This section searches 8 nitrogen vacancies for one with a defect formation energy of 4.09 eV within 0.07 eV. Each candidate's defect formation energy is calculated in turn with PET-OMat-S, using UPET. The candidates and their outward shift of the neighbours, as obtained in earlier calculations, are tabulated below.

```
candidate   crystal structure                                               defect  mean outward shift of neighbours (Å)
Sc4AlInN6                Cmmm            N vacancy (site 1 of 4), cell of 23 atoms                                 0.015
Zr3Ti5N4                 Amm2  N vacancy (next to 4 Ti and 2 Zr), cell of 23 atoms                                 0.056
Al4Ga2P3N3               P3m1            N vacancy (site 1 of 3), cell of 47 atoms                                 0.015
Al2Ga4P3N3               P3m1            N vacancy (site 1 of 3), cell of 35 atoms                                −0.049
TiMoCN                   P3m1           N vacancy (next to 6 Mo), cell of 31 atoms                                 0.038
Ga4PN3                   P3m1            N vacancy (site 2 of 3), cell of 31 atoms                                −0.018
InAlN2                   P3m1            N vacancy (site 4 of 6), cell of 35 atoms                                −0.105
Si4GeSnN8                  Pm            N vacancy (site 3 of 8), cell of 27 atoms                                 0.045
```

Among nitrogen vacancies, a larger outward shift of the neighbours has mostly gone with a higher defect formation energy in earlier results. This trend is used to choose which candidate to try.

The first candidate is the N vacancy in TiMoCN, whose defect formation energy comes out at 2.31 eV.

This is too low, so a crystal with a larger outward shift of the neighbours comes next: the N vacancy in Zr3Ti5N4, whose outward shift of the neighbours is 0.056 Å. It gives 4.08 eV.

This is the crystal that was sought, and the search ends here.